The aim here is to find at which biaxial strain in its plane the minimum optical phonon frequency of MoSeS (single layer) comes to 173.45 cm⁻¹, within 0.60 cm⁻¹. I answer this with GFN1-xTB calculations in tblite 0.8.0. Calculations can be carried out only at the following settings: 0, +1, +2 and +3 %.

I began at 0 % and obtained 175.02 cm⁻¹. Starting from an extreme setting gave a value that was too high. With every remaining setting on one side, +2 % was tried next, and the result was 169.14 cm⁻¹. A straight line through the last two runs reaches the target at about +0.5 %. The nearest available setting is +1 %, which gave 172.21 cm⁻¹. For the adjacent settings 0 % and +1 %, the results enclose 173.45 cm⁻¹ but remain outside the tolerance. I found the closest agreement for +1 %, with 172.21 cm⁻¹. Linear interpolation between 0 % and +1 % suggests that the target corresponds to about +0.6 %.